HfS2 (CdI2 type): adjusting share of S replaced by Se to reach a set volume per atom

Runs with LDA in SIESTA 5.4.2 search for the share of S replaced by Se that brings the volume per atom of HfS2 (CdI2 type) to 21.0 Å³, within 0.2 Å³. At 0, 25, 50, 75 and 100 % a run is possible, and at no other setting.

Starting at 50 % yields 22.0 Å³. Above target. A second run at 0 % is needed to see the direction, and it gives 20.5 Å³. By a linear estimate, the target lies near 17 %. The next run uses the nearest setting, 25 %, and returns 21.3 Å³. The search ends without a match. Between the neighbouring settings 0 % and 25 % the target of 21.0 Å³ is crossed, yet both results miss the tolerance. 25 % comes closest, at 21.3 Å³. Linear interpolation puts the target near 16 %.

The table gives every run, in order of execution.

| share replaced (%) | volume per atom (Å³) |
|---|---|
| 50 | 22.0 |
| 0 | 20.5 |
| 25 | 21.3 |